Finding the thickness of a film with (001) faces that gives HfN (rock salt) a target work function

The aim is to find the thickness of a film with (001) faces at which HfN (rock salt) has a work function of 2.57 eV (tolerance 0.01 eV). Calculations were run with LDA in VASP 6.6.1. The available settings are limited to 4.5, 6.8, 9 and 11.3 Å.

A first calculation at 4.5 Å returns 3.28 eV.

The first run used a setting at one end of the available range, and its value was too high. Only settings on one side therefore remain, and the next is 6.8 Å, which gives 2.63 eV.

Moving further in the same direction, to 9 Å, gives 2.57 eV.

The result falls within the tolerance, which completes the search.

The table below lists every run described above, in the order in which they were carried out.

```
thickness (Å)  work function (eV)
4.5                          3.28
6.8                          2.63
9                            2.57
```